Goal: find one of 11 crystals that contain nickel with a formation energy of -0.19 eV/atom, within 0.02 eV/atom. Candidates are calculated one by one with PBE in GPAW.

Earlier calculations provide the mean nearest-neighbour distance for all candidates, as listed here.

```
candidate	structure	mean nearest-neighbour distance (Å)
NiCuAgBi	F-43m	2.8246
NiSb2	Pnnm	2.5530
NiPdPt2Ge4	Pm	2.4701
Ni2Pt	Immm	2.5760
HfNiSi2	Pmma	2.4509
TlNi2Se2	I4/mmm	2.5829
FeCoNi	Pmm2	2.4723
In2NiPdSn4	P-3m1	2.7333
MnNi	P4/mmm	2.5303
NiCu2Ru	Pmm2	2.5424
Ni2CuS4	spinel	2.2832
```

The choice follows a trend seen in earlier results for crystals that contain nickel. When the mean nearest-neighbour distance is larger, the formation energy is mostly higher too.

The first candidate is NiPdPt2Ge4. Its formation energy comes out as -0.43 eV/atom.

Below the target, so we move to a larger mean nearest-neighbour distance. TlNi2Se2 has 2.5829 Å and gives -0.25 eV/atom.

This is too low. So a crystal with a larger mean nearest-neighbour distance is next: In2NiPdSn4, with 2.7333 Å. It gives -0.19 eV/atom.

The search is complete. This is the crystal it was looking for.